The band gap across crystals that contain gallium and the search for a desired value

There are 12 crystals that contain gallium to choose from, and the aim is a band gap of 1.2 eV, within 0.1 eV. Each candidate's band gap is computed separately at the LDA level in GPAW. All structures had been relaxed beforehand at the PBEsol level.

Each candidate's mean atomic mass is known from the outset and appears in the table that follows.

```
candidate             structure  mean atomic mass (u)
AlGa2AsN2                  P3m1                    45
AlGaInN3                     Cc                    42
GaAlAs2                     R3m                    62
Ga12BiSb4AsP6                Cm                    75
Ga3AlN4                    Amm2                    37
Ga3AsP2                      Cm                    58
AlGa4BN6                     Cm                    33
GaAlN2                    F-43m                    31
LaGaO3         cubic perovskite                    51
GaBN2                      P3m1                    27
Ga4CdSnO8                 F-43m                    46
ZnGa2S4                     I-4                    48
```

In earlier results for crystals that contain gallium, the mean atomic masses and band gaps have mostly moved in opposite directions, a higher mean atomic mass usually meaning a smaller band gap. The selection follows this pattern.

Starting with ZnGa2S4, one obtains a band gap of 2.3 eV.

Being too high, the result points towards a higher mean atomic mass. The choice falls on GaAlAs2 (62 u), which gives 0.7 eV.

A straight line through the last two results puts the target at a mean atomic mass of about 58 u. Of the remaining candidates, Ga3AsP2 comes nearest (58 u), and it gives 1.2 eV.

The target of 1.2 eV is matched to within the tolerance, and the search among the crystals stops here.